You wanted to know what share of Sn replaced by Ti brings the lattice parameter c of SnO2 (rutile) to 3.17 Å, give or take 0.01 Å. I ran PBEsol calculations in the unnamed code to find out. The calculations can only be run at 0, 25, 50, 75 and 100 %.

The first run, at 25 %, gave 3.15 Å. Since the result is below the target and one run says nothing about the direction, I ran a second calculation at 50 %, which came to 3.09 Å.

Since the last step took the value further from the target, I switched to 0 %, on the other side, which gave 3.21 Å. So the search ends without a match. The target, 3.17 Å, falls between the results for the neighbouring settings 0 % and 25 %, and neither is within the tolerance. The closest result is 3.15 Å, for 25 %. On a straight line between the two, the target would be met at about 17 %.